## Determination of the pressure at which K6Si2O7 (P2_1/c) attains a specified band gap

At which pressure does the band gap of K6Si2O7 (P2_1/c) come to 5.53 eV, to within 0.06 eV? This is answered here by r2SCAN calculations using GPAW. Calculations are available only at the settings 0, 4, 8 and 16 GPa.

The first run, at 0 GPa, gives 4.27 eV. At the outermost setting used in the first run, the value came out too low, which leaves only the settings on one side. Of these, 8 GPa is taken next and gives 5.01 eV.

From a straight line through the two latest points, the target is expected at about 13.6 GPa. A run at 16 GPa, the nearest possible setting, gives 5.55 eV. With this result inside the tolerance, the search is complete after three runs.

The runs described above are listed below in the order in which they were carried out.

| pressure (GPa) | band gap (eV) |
|---|---|
| 0 | 4.27 |
| 8 | 5.01 |
| 16 | 5.55 |